The question is which of 8 crystals that contain magnesium has a minimum direct gap of 3.1 eV, within 0.2 eV. The minimum direct gap is calculated for one candidate at a time with PBE0@PBE in GPAW 26.7.0. Before these calculations, all structures were relaxed with PBE.

Already known for all candidates is the mean atomic mass. It appears in the table.

| candidate | structure | mean atomic mass (u) |
|---|---|---|
| MgCd4Se2S3 | Cm | 73 |
| MgSiN2 | R-3m | 20 |
| MgCdSeS | Pmm2 | 62 |
| MgZnCd2Se2S2 | Fmm2 | 67 |
| MgHfZnSiO6 | R3 | 39 |
| MgZnO2 | I4_1/amd | 30 |
| MgSnO3 | cubic perovskite | 38 |
| MgSiN2 | P3m1 | 20 |

Earlier results for crystals that contain magnesium show a trend. Those with a higher mean atomic mass mostly have a smaller minimum direct gap. This guides the choice of candidate.

1. The first candidate is MgCd4Se2S3. Its minimum direct gap comes out as 1.6 eV.
2. A result that is too low calls for a lower mean atomic mass. The candidate MgCdSeS has 62 u. It yields 3.1 eV.

The crystal matches the target within the tolerance. No further candidates are needed.